The question here is at which biaxial strain in the (0001) plane the density of RbLaF4 (R-3m) reaches 4.743 g/cm³, within 0.006 g/cm³. I answered it with LDA calculations in GPAW. I should say that runs are possible at -0.8, 0, +0.8 and +1.6 % and at nothing in between.

The first run, at 0 %, gave 4.704 g/cm³. Up to now the value is too low. It is known that stretching a crystal usually lowers its density. Following that, the search moves on to -0.8 %, where the result is 4.745 g/cm³. That meets the target within the tolerance, so there was no need to go further. In all, the search used two runs.